The electronic permittivity of Rb2S (antifluorite) is to be brought to 3.377, within 0.005, by adjusting the pressure. Each run is a PBEsol calculation in VASP. Results can be obtained at 0, 1, 2 and 3 GPa and at no other setting.

The initial run is made at 0 GPa and gives 3.267. The search began at the end of the range. That first value was too low. So the remaining settings all lie on one side. Next comes 1 GPa, which gives 3.302.

A straight line through the last two runs reaches the target at about 3.1 GPa. The nearest available setting, 3 GPa, gives 3.375. The target of 3.377 is met at 3 GPa, with 3.375, after three runs.